We look for the biaxial strain in the (110) plane that brings the maximum zone-centre phonon frequency without LO shift of GeO2 (rutile) to 961.9 cm⁻¹, allowing a deviation of 2.0 cm⁻¹. The runs are rigid-ion Morse calculations carried out in LAMMPS 22 Jul 2025. Here the available settings are 0, +0.75, +1.5 and +2.25 %, and results exist for no others.

Starting at +1.5 %, the result is 951.7 cm⁻¹. That lies below the target. To learn which way to move, we add a run at +0.75 %, which gives 962.4 cm⁻¹. That is close enough to the target, and the search is complete after two runs. By interpolation between the runs, the exact target of 961.9 cm⁻¹ corresponds to about +0.785 %.